Using CP2K with PBE, we searched for the strain along [001] under uniaxial stress that brought the volume per atom of WMo2Si6 (C222) to 13.528 Å³, within a tolerance of 0.008 Å³. Only the settings -2.4, -1.6, -0.8 and 0 % were available for the calculations.

At 0 %, the initial run resulted in 13.578 Å³. The result was too high, so the next setting was taken on the side indicated by the relation that stretching a crystal usually gives it more volume. -1.6 % was then calculated, giving 13.476 Å³. A linear estimate based on the last two runs gave about -0.78 %, and the next calculation was made at the nearest setting, -0.8 %. It gave 13.526 Å³. This met the target of 13.528 Å³ within the tolerance, completing the search after three runs.